**Locating a target maximum atomic spin moment for LiVMnO4 (Cmcm) by scanning the share of O replaced by N**

The target is a maximum atomic spin moment of 3.812 μB (within 0.010 μB) for LiVMnO4 (Cmcm). Calculations with PBEsol in the unnamed plane-wave code locate the required share of O replaced by N. We considered exclusively the values 0, 4.17, 6.25 and 12.5 %.

At 6.25 %, the initial calculation yields 3.735 μB.

This is too low, and one run does not indicate the direction, so a second run at 0 % follows. It gives 3.842 μB.

The target lies between the results at 0 % and 6.25 %, so 4.17 % is tried next. It gives 3.789 μB.

Between the adjacent settings 0 % and 4.17 %, the results enclose the target of 3.812 μB. Neither lies within the tolerance, however. The best available setting is 4.17 %, giving 3.789 μB. A linear estimate puts the target at roughly 2.4 %.